**Na2Mg3P2S (P4/mmm): the biaxial strain in the (001) plane at which a target mean nearest-neighbour distance is reached**

It is to be determined at which biaxial strain in the (001) plane a mean nearest-neighbour distance of 2.621 Å ± 0.002 Å is obtained for Na2Mg3P2S (P4/mmm). PBEsol calculations are run in SIESTA for this. Runs may be carried out at -2.4, -1.6, -0.8 and 0 %, and at no other settings.

First, 0 % is tried. This gives 2.632 Å. Because stretching a crystal usually moves its atoms apart, a value that is too high indicates on which side the next setting should lie. The setting -0.8 % was taken and yielded 2.621 Å. 2.621 Å at -0.8 % is within the tolerance, so the target is met.